Which uniaxial strain along z brings BaZrO3 (cubic perovskite) to the wanted pressure?

This report tracks a search: we vary the uniaxial strain along z for BaZrO3 (cubic perovskite) until its pressure reaches -2.2 GPa within 0.2 GPa, calculating with PBEsol in the unnamed plane-wave code. At present the workflow accepts just the settings +0.6, +1.2, +1.8 and +3 %.

We start at +0.6 % and get -1.0 GPa.

The result so far is too high. Since stretching a crystal lowers the pressure in it, the search moves to +1.8 %, which gives -2.7 GPa.

The last two runs define a straight line that meets the target at roughly +1.45 %. We take +1.2 %, the nearest available setting, and obtain -1.9 GPa.

Between +1.2 % and +1.8 %, which sit next to each other among the available settings, the result crosses -2.2 GPa without either run landing within the tolerance. The search reports +1.2 % as the closest, at -1.9 GPa. Linear interpolation gives about +1.43 %.